This section identifies which of 9 crystals that contain niobium reaches a formation energy of -2.676 eV/atom to within 0.040 eV/atom. Each candidate is calculated in turn with PBE+D3(BJ) in GPAW 26.7.0.

The candidates and their known mean atomic mass are as follows.

```
candidate   structure  mean atomic mass (u)
ScNbTe2Se2      P-6m2                    92
NbW3Se7S         P3m1                   102
Nb2W2SeS7        P3m1                    71
NbWBr2N2           Cm                    77
Nb2SnS6          C2/m                    55
NbMo3Se7S        P3m1                    80
Nb2O5            Pmmn                    38
NbMoSe4            Cm                    84
KNbCl6          F-43m                    43
```

Earlier results for crystals that contain niobium link a higher mean atomic mass to a higher formation energy in most cases, and the candidates are chosen accordingly. The calculation begins with NbMo3Se7S and yields -0.754 eV/atom. This is above the target, so a crystal with a lower mean atomic mass is next: Nb2O5, with 38 u. It gives -2.666 eV/atom. This crystal is therefore the one sought, found after two runs.